The aim is to find the strain along [110] under uniaxial stress at which the uniaxial stress of RhSn (P2_13) reaches -0.78 GPa, within 0.10 GPa. This is determined by calculations with PET-MAD-S 1.6 in UPET. Calculations are available only at -1, -0.5, +0.5 and +1 %.

The first run, at +1 %, gave 1.43 GPa. Because more stretching needs more tensile stress, a result that is too high indicates on which side the next setting lies. +0.5 % was therefore run, giving 0.79 GPa. A straight line through the last two runs reaches the target at about -0.73 %. The nearest available setting, -0.5 %, gave -0.73 GPa. The target is thus reached at -0.5 %, with -0.73 GPa, after three runs.